We search for the pressure that brings the lattice parameter c of Y2CdSe4 (P3m1) to 12.278 Å ± 0.005 Å. All runs use PBE in GPAW. The available settings are 0, 0.5, 1 and 1.5 GPa. No other settings can be run.

We start at 1 GPa. The result is 12.244 Å. The last result is too low, and pressure usually shortens the lattice parameters. The next setting is 0 GPa. It yields 12.312 Å. From a straight line through the last two points, the target lies at about 0.50 GPa. The run at 0.5 GPa gives 12.279 Å. This is within the tolerance, so the search ends.